Calculations at the PW91 level in GPAW are used here to find, one by one, which of 14 crystals that contain aluminium has a band gap of 4.152 eV, within 0.200 eV. These results rest on structures relaxed earlier with PBEsol.

The table gives the known mean atomic mass of every candidate.

| candidate | structure | mean atomic mass (u) |
|---|---|---|
| Sc2AlBiO6 | P-6m2 | 42.19 |
| AlGaInSb3 | Imm2 | 96.13 |
| Al2CdTe2Se2 | Ama2 | 82.79 |
| Al3Pt4Ge | R3 | 116.74 |
| Al2InBSb2AsP | Pm | 66.13 |
| Al2CdTe2Se2 | P1 | 82.79 |
| Al2GaInO6 | Cm | 33.45 |
| InAlSb2 | R3m | 96.33 |
| Al3GaO6 | R-3 | 24.67 |
| AlAsO4 | P3_221 | 27.65 |
| Al2GaInAs3P | Amm2 | 61.78 |
| La3Al2FeO9 | P4/mmm | 44.70 |
| Al2InBSb2As2 | Pmm2 | 71.62 |
| GaAlN2 | Pmn2_1 | 31.18 |

For crystals that contain aluminium, earlier results indicate that band gap mostly falls where mean atomic mass is higher. The search uses this to pick candidates.

A first calculation on GaAlN2 yields 3.040 eV. Too low. Next is Al3GaO6, whose mean atomic mass of 24.67 u is lower, with a result of 4.922 eV. Joining the last two results by a straight line gives a mean atomic mass of about 27.33 u. AlAsO4, with 27.65 u, is nearest among those left and yields 4.107 eV. With 4.107 eV, AlAsO4 meets the target after three runs.